# Finding the biaxial strain in the (001) plane that gives ZrHfGe2O8 (I-4) a chosen minimum direct gap

Which biaxial strain in the (001) plane brings the minimum direct gap of ZrHfGe2O8 (I-4) to 3.88 eV, give or take 0.03 eV? Runs with PBE in GPAW settle it. The available runs cover -0.8, 0, +0.8 and +1.6 % and nothing in between.

The first run, at +1.6 %, gives 3.66 eV.

With the first run at an extreme setting already falling short, the search can move in one direction only. It continues with 0 % and obtains 3.96 eV.

Drawing a straight line through the last two points puts the target near +0.43 %. The closest setting we can use is +0.8 %, and it yields 3.81 eV.

Between 0 % and +0.8 %, neighbours among the available settings, the results bracket the target of 3.88 eV without either landing inside the tolerance. +0.8 % comes closest, at 3.81 eV. Linear interpolation places the target at about +0.43 %.